## A target minimum direct gap among crystals of three elements

Which of 12 crystals of three elements comes to a minimum direct gap of 4.68 eV, within 0.20 eV, is found by calculating the candidates one after another with PBE0 in VASP. Before these calculations, each structure was relaxed with another method, PBEsol. The mean atomic mass of every candidate is already known and is listed in the table below.

| candidate | structure | mean atomic mass (u) |
|---|---|---|
| ScAl2N3 | P3m1 | 23.49 |
| ZrTiO4 | I-4m2 | 33.85 |
| TiSiO4 | I-4 | 23.32 |
| Zn3BeTe4 | R3m | 89.44 |
| TiSe2O6 | P2_1/c | 33.53 |
| TiSi3O8 | P-43m | 21.68 |
| Li6MgCl8 | Fm-3m | 23.30 |
| Cs2NiF6 | Fm-3m | 48.72 |
| CsLiS | P4/nmm | 57.30 |
| ScAgSe2 | P-3m1 | 77.69 |
| SrTiO3 | I4/mcm | 36.70 |
| LiRuN | P6_3mc | 40.67 |

For crystals of three elements, earlier results suggest a useful rule: where the mean atomic mass is higher, the minimum direct gap is mostly smaller. This helps decide which candidate to try.

For SrTiO3, tried first, the minimum direct gap is 4.18 eV.

To bring the value up toward the target, we take ZrTiO4, with a lower mean atomic mass of 33.85 u. Its result is 4.74 eV.

The value now falls within the accepted range around the target, so this is the crystal the search was after.